# Locating a specified electron affinity among films with (100) faces that contain oxygen

This memo records a search among 13 films with (100) faces that contain oxygen for an electron affinity of 5.51 eV within 0.10 eV, calculating one candidate at a time with LDA in SIESTA 5.4.2. The crystal structures were relaxed beforehand with a different method, PBE.

Candidate band gaps from earlier calculations are tabulated below.

```
candidate     crystal structure    film  band gap (eV)
HfO2(100)              P4_2/nmc   3.6 Å           3.84
YZnAsO(100)              P4/nmm   5.9 Å           0.46
CdSiO3(100)                C2/m  20.2 Å           1.92
AlInO3(100)                C2/m  12.8 Å           2.23
TiWO5(100)               Pmn2_1   5.7 Å           1.70
ZrO2(100)                Pca2_1  10.6 Å           3.58
CaZrO3(100)                Pnma   5.8 Å           3.65
AlGaO3(100)                C2/m   5.9 Å           2.82
SnO2(100)              P4_2/nmc  10.8 Å           0.22
HfWO4(100)                  P-1   5.0 Å           0.35
In2O3(100)                 C2/m   6.4 Å           0.88
Mg3ZnO4(100)             I4/mmm   6.4 Å           2.47
SnSiO4(100)             P-42_1m   9.1 Å           1.62
```

Among films with (100) faces that contain oxygen, band gap and electron affinity mostly move in opposite directions in earlier results: a larger band gap goes with a smaller electron affinity. The search uses this.

The first candidate is HfO2(100), with an electron affinity of 2.66 eV. The result is below the target, so the next candidate has a smaller band gap: SnSiO4(100), at 1.62 eV. It gives 5.93 eV. By a linear estimate from the last two results, the target lies at a band gap near 1.91 eV. CdSiO3(100), at 1.92 eV, is the closest remaining candidate and gives 5.48 eV. The target of 5.51 eV is met by this crystal, and the search stops here.